I looked for a crystal among 14 crystals of three elements with an effective electron mass of 0.44 mₑ, within 0.03 mₑ, calculating the effective electron mass for one candidate at a time with GLLB-SC in GPAW. All calculations used structures that had previously been relaxed with PBE.

The minimum direct gap of each candidate is known from earlier calculations and is listed below.

| candidate | structure | minimum direct gap (eV) |
|---|---|---|
| Ge5Te4S | Cm | 1.070 |
| GaAlN2 | Pmn2_1 | 4.392 |
| Si2SnO6 | C222 | 6.172 |
| Zn2As3I | C2/c | 1.801 |
| SiC5N8 | I-4 | 2.065 |
| BaTiO3 | cubic perovskite | 3.700 |
| ZnCd3Se4 | P3m1 | 1.364 |
| NbNO | I4_1md | 3.008 |
| Ge2TeS | Pm | 0.709 |
| MgGeP2 | I-42d | 2.608 |
| Ge2SeS | Pmm2 | 0.328 |
| Si3Ge3N8 | Pm | 4.980 |
| HfSnO4 | P-42_1m | 4.740 |
| Si4Ge5Sn | Cm | 0.865 |

To choose among the candidates, I relied on earlier results for crystals of three elements: in these, the effective electron mass is mostly larger where the minimum direct gap is larger. The effective electron mass of Ge5Te4S, the first candidate, is 0.24 mₑ. To raise the result, I turned to MgGeP2, which has a larger minimum direct gap of 2.608 eV. Its result is 0.46 mₑ. With this result, the crystal meets the target value 0.44 mₑ, and no further candidates were needed.